Calculations with PBEsol in VASP are used to find the share of Te replaced by S at which MgTe (rock salt) has a mean nearest-neighbour distance of 2.69 Å, within 0.02 Å. Runs are restricted to 0, 25, 50, 75 and 100 %.

At 50 %, a value of 2.78 Å is obtained in the first run.

The value lies above the target. To establish the direction, a further run is made at 25 %, which gives 2.88 Å.

The last two runs, joined by a straight line, point to about 72 %. The nearest setting that can be used is 75 %, where 2.70 Å is found.

The result is close enough to 2.69 Å, so the search is ended. In total, three runs were made.